This record covers a search among 13 crystals that contain lead for a volume per atom of 25.512 Å³ within 1.000 Å³. The volume per atom of each candidate was calculated individually, using PBE in VASP 6.6.1.

Known values of the mean atomic mass for the candidates are tabulated below.

```json
[
  {"candidate": "PbClF (P4/nmm)", "mean atomic mass (u)": 87.2},
  {"candidate": "Si11Pb (P3m1)", "mean atomic mass (u)": 43.0},
  {"candidate": "PbSb (rock salt)", "mean atomic mass (u)": 164.5},
  {"candidate": "CsPbI3 (cubic perovskite)", "mean atomic mass (u)": 144.2},
  {"candidate": "SnPbSeS (P4/mmm)", "mean atomic mass (u)": 109.2},
  {"candidate": "Na2TiPbO4 (I-4m2)", "mean atomic mass (u)": 45.6},
  {"candidate": "TaPb2AsO6 (Fm-3m)", "mean atomic mass (u)": 76.6},
  {"candidate": "BaFe3Pb6 (Cmcm)", "mean atomic mass (u)": 154.8},
  {"candidate": "Tl2SnPbICl5 (Pmmm)", "mean atomic mass (u)": 103.9},
  {"candidate": "GdInPb (P6_3/mmc)", "mean atomic mass (u)": 159.8},
  {"candidate": "GePbB12 (P4/mmm)", "mean atomic mass (u)": 29.3},
  {"candidate": "Fe2SnPbO6 (R3)", "mean atomic mass (u)": 53.4},
  {"candidate": "CuAuSn4Pb4 (C2)", "mean atomic mass (u)": 156.4}
]
```

For crystals that contain lead, earlier results indicated that the volume per atom was mostly larger where the mean atomic mass was higher. The search made use of this.

Run one was done for Na2TiPbO4 and gave 13.639 Å³.

Too low. The next candidate, Tl2SnPbICl5, had a higher mean atomic mass (103.9 u) and gave 38.470 Å³.

A straight-line estimate through the two latest results pointed to a mean atomic mass near 73.5 u. Among the candidates left, TaPb2AsO6 (76.6 u) was closest. Its result was 14.083 Å³.

A linear estimate from the last two results placed the target near a mean atomic mass of 89.4 u. The closest remaining candidate, PbClF at 87.2 u, returned 21.090 Å³.

Result: no crystal found. The rule used for the search, together with the results obtained, indicated a mean atomic mass between 87.2 u and 103.9 u. None of the candidates not yet tried lay within those limits. The closest was PbClF, at 21.090 Å³. In total, four runs were made.